This search asks which pressure gives SiC (Pnnm) a volume per atom of 10.06 Å³, within 0.04 Å³. The calculations are done with PET-OMAD-S in UPET. Runs can be done at 0, 4, 8, 12 and 16 GPa, but not at any setting in between or beyond.

The first run, at 0 GPa, gives 10.78 Å³.
The current result is too high. Given that pressure lowers the volume per atom, the setting 4 GPa is the sensible next step, and it yields 10.57 Å³.
From a straight line through the two latest results, the target should be reached at about 13.7 GPa. Running at 12 GPa, the nearest option, gives 10.21 Å³.
Drawing a straight line through the last two points puts the target near 15.3 GPa, so we run at 16 GPa, the closest setting available, and get 10.05 Å³.
This result is close enough, so no further runs are needed.